Finding the biaxial strain in the (001) plane that gives YVAs2 (P4/mmm) a chosen maximum atomic spin moment

The maximum atomic spin moment of YVAs2 (P4/mmm) is to be brought to 1.911 μB, within 0.008 μB, by a suitable choice of biaxial strain in the (001) plane. The calculations use PBEsol in VASP 6.6.1. For this question the available settings are -3, -1.5, 0, +1.5 and +3 %. No other values can be computed.

The result of the first run, at -1.5 %, is 1.874 μB. This lies below the target. To see which way the value moves, a second run is made at -3 %, which gives 1.830 μB. The last two results, joined by a straight line, reach the target at about -0.2 %. A run at 0 %, the nearest setting, gives 1.916 μB. This is within the tolerance of the target, so the search ends after three runs.

The table below lists every run described above, in the order in which it was made.

```
strain (%)	max. spin moment of an atom (μB)
-1.5	1.874
-3	1.830
0	1.916
```